### Choosing the biaxial strain in the (0001) plane for a wanted in-plane stress of GeSb2S4 (R3m)

Target: an in-plane stress of -0.9 GPa for GeSb2S4 (R3m), within 0.2 GPa. The biaxial strain in the (0001) plane is varied in rev-vdW-DF2 runs with VASP 6.6.1. Runs are possible only at -1.6, -0.8, +0.8 and +1.6 %.

The first run, at +0.8 %, gives 0.7 GPa. The current result is too high. This points to -0.8 %, because more stretching needs more tensile stress, and the run at -0.8 % gives -0.8 GPa. The result is within tolerance, which ends the search after two runs.